We calculate the mean nearest-neighbour distance of TiAl6W (P4/mmm) with PW91 in GPAW 26.7.0 at several values of the biaxial strain in the (001) plane, and stop when it reaches 2.6357 Å within 0.0030 Å. At present the workflow accepts just the settings -2.4, -1.6, -0.8 and 0 %.

Our first run uses 0 % and returns 2.7023 Å. The result so far is too high. Since stretching a crystal usually moves its atoms apart, the search moves to −0.8 %, which gives 2.6807 Å.

Drawing a straight line through the last two results, we expect the target at about −2.47 %. The closest setting we can use is −2.4 %, which gives 2.6374 Å. The value is close enough to 2.6357 Å, so no further runs follow.